### Matching a wanted minimum optical phonon frequency within crystals of space group F222 that contain germanium

This section looks for a minimum optical phonon frequency of 88.7 cm⁻¹, within 1.0 cm⁻¹, among 12 crystals of space group F222 that contain germanium. We compute the minimum optical phonon frequency of each candidate separately, with PET-MAD-S 1.6 in UPET. For each candidate, the volume per atom is known from earlier work. The table collects these results.

```
candidate   volume per atom (Å³)
TiNbGe4                     15.9
TiWSi2Ge2                   14.5
HfTiSi2Ge2                  15.9
ZrNbGe4                     17.1
TiVSi2Ge2                   14.1
TaNbGe4                     16.1
HfNbGe4                     16.8
TiNbSi2Ge2                  15.1
TiVGe4                      15.0
ZrTiSi2Ge2                  16.3
TiTaSi2Ge2                  15.0
TiMoSi2Ge2                  14.4
```

In earlier results for crystals of space group F222 that contain germanium, the volume per atom and the minimum optical phonon frequency mostly move in opposite directions. A larger volume per atom thus points to a lower minimum optical phonon frequency. This guides the choice.

We start with HfNbGe4. The calculated minimum optical phonon frequency is 92.6 cm⁻¹. Too high. The next candidate should have a larger volume per atom. ZrNbGe4, at 17.1 Å³, gives 88.7 cm⁻¹. This meets the target of 88.7 cm⁻¹, so the search ends here.